Tuning the effective hole mass of Ge4SN4O (Cm) through the strain along [010] under uniaxial stress

For Ge4SN4O (Cm), the strain along [010] under uniaxial stress is varied until the effective hole mass reaches 2.132 mₑ within 0.009 mₑ. Each run is an LDA calculation in GPAW. At present, the runs are limited to -2, -1, 0 and +1 %.

A first calculation at +1 % yields 2.107 mₑ. Starting from an end of the range produced a value that was too low, so all remaining candidates lie on one side. Next in line is 0 %, with a result of 2.129 mₑ. Since this lies within the tolerance of the target, no further runs are needed.